## Searching crystals of space group P1 for a target formation energy

The aim is to find, among 14 crystals of space group P1, one with a formation energy of −1.6787 eV/atom, within a tolerance of 0.1000 eV/atom. The calculations use PBE in CP2K and are done one candidate at a time. We already have the mean nearest-neighbour distance of every candidate from earlier calculations. These values are:

```
candidate      mean nearest-neighbour distance (Å)
RuOs3GeSn3                                    2.59
CaAlGa3O7                                     1.86
Hf2Sn2TeSe2S5                                 2.58
GeSnSb4Se8                                    2.65
Si2GeSn3O12                                   1.76
Ru2Os2GeSn3                                   2.59
GeSnSb4S8                                     2.47
SiGe2SnO8                                     1.73
Hf2TiGeO8                                     1.91
Si2AsP3O14                                    1.59
ZnAl6In3                                      2.78
AlGa2In3As6                                   2.54
Si5Ge3                                        2.39
GeSnSb4Te8                                    2.88
```

Among crystals of space group P1, a larger mean nearest-neighbour distance has mostly gone with a higher formation energy in earlier results. We use this to pick the next candidate.

1. The search begins with Ru2Os2GeSn3, and the result is 0.3107 eV/atom.
2. The value is too high, which points to a smaller mean nearest-neighbour distance. The next choice, Si2GeSn3O12 at 1.76 Å, yields −1.7003 eV/atom.

This crystal is the one the search was for. It took two runs to find it.